The task is to find the biaxial strain in the (0001) plane at which SiC (wurtzite) has a strain normal to the plane of 0.199 %, to within 0.040 %. The calculations use PBEsol in VASP 6.6.1. Only the settings -2, -1, +1 and +2 % are available for runs.

The first run, at -2 %, gives 0.433 %. It is known that a crystal that is stretched in a plane usually gets thinner across it. The value so far is too high, so the next run uses +1 %, with a result of -0.202 %. A straight line through the last two points hits the target at about -0.9 %. At -1 %, the closest available, we obtain 0.211 %. The result lies within the tolerance, and the target of 0.199 % is met after three runs.

The table gives each of these runs in the order in which they were carried out.

\begin{tabular}{lr}
\hline
strain (\%) & normal strain (\%) \\
\hline
-2 & 0.433 \\
1 & -0.202 \\
-1 & 0.211 \\
\hline
\end{tabular}